The ionisation energy of sheets that contain antimony and a search for a set value

We search 10 sheets that contain antimony for an ionisation energy of 5.72 eV, allowing 0.08 eV. One candidate at a time is calculated with r2SCAN+D3(BJ) in VASP. Before the search, the band gap of each candidate is known from previous calculations, as listed below.

\begin{tabular}{lrr}
\hline
candidate & form & band gap (eV) \\
\hline
BSb & single layer & 0.45 \\
Bi2Sb4Te3Se6 & single layer & 0.99 \\
YSbI6 & 2 layers & 2.91 \\
SbBr3 & single layer & 3.35 \\
SbAsI6 & single layer & 2.28 \\
SbI3 & 2 layers & 2.37 \\
Sb2Te3 & single layer & 0.94 \\
Sb2S2O & 2 layers & 1.87 \\
SbPO4 & single layer & 5.02 \\
BiSbTeSe2 & parallel, Se over Se & 1.03 \\
\hline
\end{tabular}

Earlier results for sheets that contain antimony show that those with a larger band gap mostly have a higher ionisation energy. This guides the choice of the next candidate.

The first candidate is Bi2Sb4Te3Se6, with an ionisation energy of 5.61 eV. Below the target: the next choice is BiSbTeSe2, with a larger band gap of 1.03 eV, giving 5.68 eV. The match is within the tolerance, so the search over crystals is complete.